At what pressure does WSi2 (I4/mmm) arrive at a density of 9.881 g/cm³, give or take 0.010 g/cm³? The search below answers this with PBE calculations in CP2K 2026.2. Runs are available at 0, 1.5, 3, 4.5 and 6 GPa and at no other settings.

Starting at 6 GPa, the calculation returns 10.006 g/cm³. It is known that pressure raises the density. Since the value found so far is too high, the search shifts accordingly to 3 GPa, where the result is 9.880 g/cm³.

That is within the tolerance, so the search ends there, after two runs. Interpolation suggests that precisely 9.881 g/cm³ corresponds to a setting of about 3.02 GPa.